This search covers 8 crystals that contain cobalt. It looks for a density of 4.6 g/cm³, within 0.2 g/cm³. Each run is a PET-OMat-S calculation in UPET 0.3.1 for a single candidate.

Known mean atomic masses of the candidates:

| candidate | mean atomic mass (u) |
|---|---|
| CoNiIrRuSi8 (Pmm2) | 53 |
| Ga6CoCu (P-6m2) | 68 |
| Co4BC (I422) | 43 |
| ScCoH2 (Pmmm) | 26 |
| FeCo2Pt (Heusler) | 92 |
| TiNb3Co8 (P3m1) | 67 |
| Ta7Co6 (R-3m) | 125 |
| Co2RhRu (Cmmm) | 80 |

Guide for the search: earlier results for crystals that contain cobalt. In these, the density is mostly higher where the mean atomic mass is higher.

1. First, Co2RhRu is tried. Its density is 10.8 g/cm³.
2. Too high. The next pick is Co4BC, whose mean atomic mass is lower, at 43 u. It gives 8.4 g/cm³.
3. The last result is too high. A crystal with a lower mean atomic mass is next. This is ScCoH2, with a mean atomic mass of 26 u. It gives 4.7 g/cm³.

Its value meets the target of 4.6 g/cm³ within the tolerance. The search stops with this crystal.